Our aim is to tune the share of Mo replaced by W until the Poisson's ratio of Mo (bcc) equals 0.300 within 0.001, with every step computed using PBEsol in VASP. In answering it, we can draw only on calculations at 0, 25, 50, 75 and 100 %, the settings at which runs are possible.

Starting at 100 %, we obtain 0.293.
With the first setting at the end of the range giving a value that is too low, there is only one direction left in which to look. The search therefore continues with 75 %, which yields 0.295.
Moving further in the same direction, to 50 %, follows from the last step having come up short. The result there is 0.297.
The previous step moved toward the target without reaching it. We therefore continue to 0 %, where the result is 0.304.
From the last two points, a straight line hits the target at about 29 %. Running at 25 %, as close as the settings allow, yields 0.300.
This lies within the tolerance of the target, so the search ends here.

The following table brings together all of these runs and keeps them in the order in which they were made.

| share replaced (%) | Poisson's ratio |
|---|---|
| 100 | 0.293 |
| 75 | 0.295 |
| 50 | 0.297 |
| 0 | 0.304 |
| 25 | 0.300 |